Which pressure gives Si3Ge (Pmm2) the band gap we want?

For Si3Ge (Pmm2), which pressure gives a band gap of 0.283 eV, within 0.004 eV? I find out by running PBEsol calculations in GPAW. I can only run the calculations at 0, 1, 2, 3 and 4 GPa, so the answer must be picked from these settings.

The first calculation is at 0 GPa. It gives 0.347 eV.

Because the first setting was already the last one available in its direction, a value that is too high leaves me with one side to search. I pick 1 GPa and obtain 0.325 eV.

A straight line through the last two runs reaches the target at about 2.9 GPa. The nearest setting available is 3 GPa, and it gives 0.283 eV.

That is close enough to 0.283 eV, and the search ends.